The question addressed here was at which biaxial strain in the (100) plane the strain normal to the plane of SnSiO4 (P2_1) would equal 0.396 % to within 0.100 %. It was answered with PET-MAD-S 1.6 calculations in UPET 0.3.1. The grid of settings comprised -2, -1, +1 and +2 % only.

At -2 %, the initial calculation yielded 1.558 %.

The result was too high. It is known that a crystal that is stretched in a plane usually gets thinner across it. The search therefore moved to +1 %, and this run gave -0.516 %.

The straight line through the previous two runs crossed the target at about -0.3 %. At -1 %, the setting nearest to this, the value was 0.412 %.

The result met the target of 0.396 % within the tolerance, so no further runs were made.